## The biaxial strain in the (0001) plane at which Si5Ge5Pb2 (P3m1) reaches the wanted mean nearest-neighbour distance

In this part we want to find the biaxial strain in the (0001) plane at which the mean nearest-neighbour distance of Si5Ge5Pb2 (P3m1) reaches 2.4307 Å, within 0.0005 Å. To answer this we ran calculations with r2SCAN in the unnamed plane-wave code. The runs were limited to -1.6, -0.8, 0, +0.8 and +1.6 %, so no other settings were available to us.

The run at +0.8 % comes out at 2.4353 Å. Our current value is too high. From physics we expect that stretching a crystal usually moves its atoms apart. Following that, we chose −0.8 %, and it gave 2.4305 Å. That lies within the tolerance of the target, so no more runs are needed. An interpolation between the runs puts the exact value of 2.4307 Å at about −0.733 %.